The aim was to find the biaxial strain in the (110) plane for which ScPdSb (half-Heusler) has a minimum optical phonon frequency of 165 cm⁻¹, to a tolerance of 1 cm⁻¹. Calculations were carried out with SevenNet-l3i5+D3(BJ) in SevenNet. Runs are available at 0, +0.75, +1.5 and +2.25 % and at no other settings.

The first calculation, at 0 %, gave 172 cm⁻¹.

An extreme setting was used for the first run, and its value exceeded the target. The remaining candidates therefore all lay to one side of it. Moving to +0.75 % gave 169 cm⁻¹.

The last two results, joined by a straight line, point to about +1.75 %. A calculation at the nearest available setting, +1.5 %, gave 165 cm⁻¹.

The result is within the tolerance, and no further runs were needed. In total the search took three runs.